The question here is which of 12 crystals of three elements has a band gap of 1.615 eV to within 0.200 eV. We calculate the band gap candidate by candidate with PBE0, using VASP. We used structures that had previously been relaxed with PBE+D3(BJ). The mean atomic mass of each candidate is already available, as the following table shows.

| candidate | structure | mean atomic mass (u) |
|---|---|---|
| Mg2CdCl6 | P-31m | 42 |
| TiPbI6 | R3 | 127 |
| PtSnS4 | P-3m1 | 74 |
| ZrHf2Se6 | P-3m1 | 102 |
| HfTeSe | P2/m | 128 |
| TaBiC2 | R3m | 103 |
| W2Se3S | P-6m2 | 106 |
| ScAuI4 | C2/m | 125 |
| BiAsF10 | P4/m | 39 |
| AlHO2 | Pmmn | 15 |
| SbI3F8 | P-1 | 55 |
| MgCd2Cl6 | P-31m | 51 |

For crystals of three elements, earlier results indicate that the band gap is mostly smaller where the mean atomic mass is higher. We rely on this when choosing candidates. The search starts with PtSnS4, which gives 1.957 eV. To bring the result down, we pick a crystal with a higher mean atomic mass, namely ZrHf2Se6 (102 u), and obtain 1.459 eV. The result falls within the tolerance, so this is the crystal the search was after.